Adjusting biaxial strain in the (111) plane to set the density of CaTe (rock salt)

This search determines the biaxial strain in the (111) plane that brings the density of CaTe (rock salt) to 4.377 g/cm³, within 0.008 g/cm³. Calculations use TPSS and are performed in VASP. Runs are available only at the following settings: -3, -2, -1 and 0 %.

The first run is made at 0 % and gives 4.274 g/cm³.

The current result is too low. It is known that stretching a crystal usually lowers its density. Accordingly, −2 % is chosen next. Result: 4.378 g/cm³.

The search is terminated: the tolerance is satisfied after two runs.